Which of these 14 tungsten-doped crystals that contain oxygen reaches a change in volume per atom of 2.29 % (within 0.10 %)? We check one candidate after another with r2SCAN calculations in the unnamed code. For each candidate, the distance to the site's neighbours is already known from earlier calculations:

| candidate | crystal structure | defect | mean distance to neighbours (Å) |
|---|---|---|---|
| Mg3Nb6O11 | P-3m1 | W-doped, cell of 40 atoms | 2.10 |
| MgTaNbO6 | P-42_1m | W-doped, cell of 36 atoms | 1.94 |
| Sr2ZnMoO6 | I4/m | W-doped, cell of 40 atoms | 1.92 |
| KNbO3 | Amm2 | W-doped, cell of 30 atoms | 1.94 |
| ZrO2 | P2_1/c | W-doped, cell of 24 atoms | 2.11 |
| TaNbO5 | Amm2 | W-doped, +2.4% biaxial strain in the (001) plane, cell of 28 atoms | 1.95 |
| YVO4 | I4_1/a | W-doped, cell of 24 atoms | 1.79 |
| MoPbO4 | I4_1/a | W-doped, cell of 24 atoms | 1.79 |
| SrTiO3 | cubic perovskite | W-doped, cell of 40 atoms | 1.94 |
| Ca2NbBiO6 | Amm2 | W-doped, cell of 40 atoms | 1.83 |
| CaMoO4 | I4_1/a | W-doped, cell of 48 atoms | 1.79 |
| BiVO4 | I4_1/amd | W-doped, cell of 36 atoms | 1.77 |
| MoO3 | P2_1/c | W-doped, cell of 32 atoms | 1.94 |
| BaMoO4 | I4_1/a | W-doped, cell of 24 atoms | 1.78 |

In earlier results for tungsten-doped crystals that contain oxygen, the crystals with a smaller change in volume per atom were mostly the ones with a larger distance to the site's neighbours, so we use the distance to the site's neighbours to guide the search. The first candidate, W-doped KNbO3, gives -2.67 %. To bring the value up, we choose a crystal with a smaller distance to the site's neighbours, namely W-doped BiVO4 (1.77 Å). The result is 2.29 %. This is close enough to the target of 2.29 %, so the search ends with this crystal after two runs.